**Finding the biaxial strain in the (001) plane at which Sc5GaN6 (P4/mmm) has the desired strain normal to the plane**

Calculations with MACE-MPA-0+D3(BJ), run in MACE 0.3.16, are used to find the biaxial strain in the (001) plane that gives Sc5GaN6 (P4/mmm) a strain normal to the plane of 1.292 % within 0.100 %. The runs are restricted to the settings -2, -1, +1 and +2 %. Intermediate values cannot be computed.

The initial run at −1 % gives a value of 0.638 %. As a crystal that is stretched in a plane usually gets thinner across it, and the present result is too low, the setting −2 % lies on the appropriate side. Its run gives 1.320 %. The result lies within the tolerance of the target value, so the search is complete after two runs. Interpolating between the runs gives about −1.96 % for a value of exactly 1.292 %.